The task is to find, among 8 crystals that contain carbon, a crystal whose band gap is 2.275 eV within 0.080 eV. I run PBE0 in VASP for one candidate after another. I took crystal structures that had already been relaxed with r2SCAN.

I list the known mean atomic mass for each candidate here.

| candidate | structure | mean atomic mass (u) |
|---|---|---|
| Sc2H2C | I-4m2 | 20.79 |
| NiCO3 | R-3c | 23.74 |
| NaPCO | R3m | 20.49 |
| ZrSiC2 | R3m | 35.83 |
| SnC | zinc blende | 65.36 |
| HfSiC2 | R3m | 57.65 |
| SiC | zinc blende | 20.05 |
| TiC | zinc blende | 29.94 |

I choose the candidates using a trend from earlier results: among crystals that contain carbon, the band gap is mostly smaller where the mean atomic mass is higher.

Starting with NiCO3, I find 5.552 eV. Too high. The next candidate should have a higher mean atomic mass, so I pick SnC (65.36 u), which gives 2.252 eV. The result for SnC is 2.252 eV, which meets the target. I stop here after two runs.